We sought, among 13 elemental crystals, a crystal with a transverse speed of sound of 3.448 km/s to within 0.100 km/s. Candidates were calculated one after another with PET-MAD-S 1.6 using UPET.

Values of the mean nearest-neighbour distance from earlier calculations are collected for all candidates in the following table.

| candidate | mean nearest-neighbour distance (Å) |
|---|---|
| C (diamond) | 1.54 |
| Rh (fcc) | 2.69 |
| S (Pm-3m) | 2.57 |
| Al (P6_3/mmc) | 2.82 |
| Al (fcc) | 2.82 |
| Sb (Pm-3m) | 3.08 |
| Ba (bcc) | 4.34 |
| Lu (hcp) | 3.40 |
| Si (diamond) | 2.36 |
| Ge (diamond) | 2.46 |
| Sb (R-3m) | 2.92 |
| V (bcc) | 2.60 |
| Mo (bcc) | 2.74 |

Earlier results establish a tendency within elemental crystals: those with a larger mean nearest-neighbour distance mostly have a lower transverse speed of sound. The candidates were chosen with this in mind.

1. For Al (fcc), the first candidate, the calculation yields 3.334 km/s.
2. The value lies below the target. The next candidate, Mo, has a smaller mean nearest-neighbour distance of 2.74 Å and gives 3.182 km/s.
3. Contrary to the rule of thumb, the result for Mo moved away from the target, indicating that the mean nearest-neighbour distance is not the only factor. With the value below the target, the search moved to Rh, a crystal with a smaller mean nearest-neighbour distance (2.69 Å), which gives 3.444 km/s.

As this value matches the target within the tolerance, the search ends with this crystal, after three runs in total.